Finding a crystal with a set maximum gap near the Fermi level among indium-doped crystals

Which of these 11 indium-doped crystals has a maximum gap near the Fermi level of 1.018 eV, to within 0.100 eV? We work through them one at a time with r2SCAN in VASP.

For each candidate, the change in volume per atom is known from earlier calculations and is given in the following table.

```
candidate,crystal structure,defect,change in volume (%)
SrCd2As2,P-3m1,"In-doped, cell of 30 atoms",1.08
Cd5HgS6,Pm,"In-doped, cell of 24 atoms",1.43
TlPbI3,Cmcm,"In-doped, cell of 30 atoms",-1.24
Hf2SiGeO8,I-4,"In-doped, cell of 24 atoms",1.88
Ba2TiSnO6,Fm-3m,"In-doped, cell of 40 atoms",1.18
Si2Sn,I-4m2,"In-doped, cell of 30 atoms",-0.03
Al2AsP,R3m,"In-doped, cell of 28 atoms",1.54
Mg3ZnO4,P3m1,"In-doped, cell of 32 atoms",2.85
Al5B2P7,Imm2,"In-doped, cell of 28 atoms",1.56
Zn2Al3GaO8,R-3m,"In-doped, cell of 28 atoms",3.91
Al5B2As5P2,R3m,"In-doped, cell of 42 atoms",1.13
```

Earlier results tell us that for indium-doped crystals, the maximum gap near the Fermi level is mostly larger when the change in volume per atom is larger. That guides the choice here. For In-doped Mg3ZnO4, the first candidate, the maximum gap near the Fermi level is 2.302 eV. Above target, so we go to In-doped Al5B2P7, whose change in volume per atom is smaller at 1.56 %. Result: 1.067 eV. That is within the tolerance, so this is the crystal we were looking for.